PBEsol calculations in VASP 6.6.1 locate the biaxial strain in the (0001) plane that gives Sc2Al3In2N7 (R3m) an in-plane stress of 10.0 GPa, within 1.0 GPa. The setup permits calculations at -3, -1.5, +1.5 and +3 % and at no other settings.

At -3 %, the first run yields -17.5 GPa. The current result is too low, and more stretching needs more tensile stress. The search therefore tries -1.5 % next and obtains -8.2 GPa. The straight line through the two latest runs hits the target at about +1.4 %. We take +1.5 %, the nearest setting, and obtain 7.3 GPa. We need to go further in the same direction and run +3 %, which returns 13.7 GPa. No setting meets the tolerance. The target of 10.0 GPa lies between the results for the neighbouring settings +1.5 % and +3 %, but neither result comes close enough. The nearer one is +1.5 %, with 7.3 GPa, and a straight line between the two results reaches the target at about +2.1 %.